To establish the strain along [100] under uniaxial stress that gives CuInS2 (P-4m2) a maximum zone-centre phonon frequency without LO shift of 290.83 cm⁻¹ (tolerance 0.40 cm⁻¹), a series of PBE calculations was performed with CP2K 2026.2. Runs are available at -2, -1, 0, +1 and +2 % and at no other settings.

The search started at 0 %, where the value obtained was 288.74 cm⁻¹. The result lies below the target. To establish the trend, a second point was calculated at +2 %, giving 284.73 cm⁻¹. A straight line through the last two points reaches the target at about −1.0 %. The nearest available setting is −1 %, which gave 290.86 cm⁻¹. With this value inside the tolerance, the search was concluded.